Target: substitution energy of 0.47 eV, tolerance 0.10 eV. Candidates: 13 aluminium-doped crystals. Method: PBEsol. Program: the unnamed code. Calculations are made one candidate at a time.

For each candidate, the change in volume per atom from earlier calculations is as follows.

```
candidate,crystal structure,defect,change in volume (%)
HfB2,P6/mmm,"Al-doped, cell of 54 atoms",2.093
NbSiAs,P4/nmm,"Al-doped, cell of 24 atoms",0.062
HfPbO3,R3c,"Al-doped, cell of 30 atoms",-4.065
BeCdGe2As4,I-4,"Al-doped, cell of 40 atoms",-0.112
CdCN2,R-3m,"Al-doped, cell of 32 atoms",-3.013
Zn3Pt3Ge2,Pm,"Al-doped, cell of 32 atoms",0.271
Ti4Si5Ge3,C2,"Al-doped, cell of 36 atoms",0.167
NiPdSiGe,Pmn2_1,"Al-doped, cell of 32 atoms",-0.213
Re3MoTe4S4,R3m,"Al-doped, cell of 48 atoms",1.440
Si3Ge4C3,R3m,"Al-doped, cell of 30 atoms",0.099
Y2C3N6,C2/m,"Al-doped, cell of 33 atoms",0.955
BaSi2,P4_332,"Al-doped, cell of 48 atoms",0.587
Si5Sn,P-3m1,"Al-doped, cell of 36 atoms",0.304
```

Among aluminium-doped crystals, a larger change in volume per atom has mostly gone with a higher substitution energy in earlier results. The next candidate is chosen on this basis. Run 1, Al-doped Si3Ge4C3: -1.01 eV. Below target. Selecting a larger change in volume per atom: Al-doped HfB2, change in volume per atom 2.093 %, result 3.86 eV. Linear estimate: target at change in volume per atom ≈ 0.705 %. Nearest remaining candidate: Al-doped BaSi2, change in volume per atom 0.587 %. Result: 0.47 eV. The result agrees with the target of 0.47 eV within the tolerance. This crystal is therefore the one sought, found after three runs.